# Which of the crystals that contain tin came closest to the wanted net spin moment per atom

In this example we had 12 crystals that contain tin and wanted to find one with a net spin moment per atom of 1.856 μB, within 0.070 μB. We calculated the net spin moment per atom with LDA in FLEUR, one candidate at a time. All structures had been relaxed with PBEsol before we ran the calculations described here.

We began by looking up the density of states near the Fermi level of each candidate, which earlier calculations had already provided. These values are collected here.

```
candidate           DOS within 0.2 eV of the Fermi level (states/eV per atom)
MnRh2Sn (Heusler)                                                        0.56
Mn3Sn (P6_3/mmc)                                                         1.51
Sr2RuSnO6 (I4/m)                                                         0.51
MnAlSn (P4/nmm)                                                          0.70
GdSn3 (Cu3Au type)                                                       0.73
Sr2RuSnO6 (Fm-3m)                                                        0.46
InCuSn2O6 (Pmm2)                                                         0.25
MnCoSn (P6_3/mmc)                                                        0.80
NbFeSn2O6 (P4/mmm)                                                       0.34
FeCo2Sn3 (Cmmm)                                                          1.09
TiNbSn2O6 (P4/mmm)                                                       0.27
SmCuSn (P6_3mc)                                                          3.93
```

Our choice was guided by earlier results for crystals that contain tin. In those, a higher density of states near the Fermi level had mostly come with a larger net spin moment per atom. We started with Sr2RuSnO6 (I4/m). Its net spin moment per atom was 0.200 μB. The result was below the target. We therefore picked SmCuSn, with a higher density of states near the Fermi level of 3.93 states/eV per atom, and got 1.837 μB. Since this matched the target of 1.856 μB closely enough, we had found the crystal we wanted.